Let's find, for SnTeSe (sheet), the share of Se replaced by As at which the distance to the site's neighbours is 2.7910 Å, allowing 0.0030 Å either way. The calculations are done with MACE-MPA-0 in MACE. Before guessing, remember that the setting can only be 0, 8.33, 14.29 and 25 %, because those are the runs we are able to do.

Starting with 25 %, the result is 2.7349 Å. Look at where we started: an end of the range, and the value was already too low. Only one direction is left, so we go to 14.29 %, which gives 2.7403 Å. Since the step was in the right direction but too small, 0 % is next, and it gives 2.7914 Å. And that does it. At 0 % the value is 2.7914 Å, close enough to 2.7910 Å, and it took three runs.